This search looks for the biaxial strain in the (001) plane that gives GaAlN2 (Pmn2_1) a mean nearest-neighbour distance of 1.8928 Å, allowing 0.0010 Å. All runs are done in SevenNet 0.13.0 with SevenNet-0+D3(BJ). Runs are possible only at the following settings: -0.8, 0, +0.8 and +1.6 %.

A first calculation at +0.8 % gives 1.9116 Å. With the result too high, the search turns to the side indicated by physics: stretching a crystal usually moves its atoms apart. Accordingly, 0 % is run next and returns 1.9023 Å.

The last two runs define a straight line that meets the target at about -0.82 %. At -0.8 %, the nearest setting available, the result is 1.8931 Å. This meets the target of 1.8928 Å within the tolerance, and the search is complete after three runs.